We seek the thickness of a film with (001) faces at which ZrO2 (I4_1/amd) has an electron affinity of 2.75 eV, to within 0.01 eV, and we use PW91 in VASP to find it. The crystal structures used here come from an earlier relaxation with PBE. The setting must come from the list 8.1, 10.8, 13.5 and 16.2 Å, as these are the only values at which a run is possible.

We start the search at 16.2 Å, which gives 2.90 eV. An extreme setting starts the search, and its result exceeds the target. This leaves candidates on one side only. Among them, 10.8 Å comes next and gives 2.84 eV. The last step goes the right way but not far enough, so we move on to 8.1 Å. It gives 2.75 eV. The result is close enough to the target of 2.75 eV, so no further run is needed.

The table below collects the runs just described and keeps the order in which they were carried out.

```
thickness (Å)  electron affinity (eV)
16.2                             2.90
10.8                             2.84
8.1                              2.75
```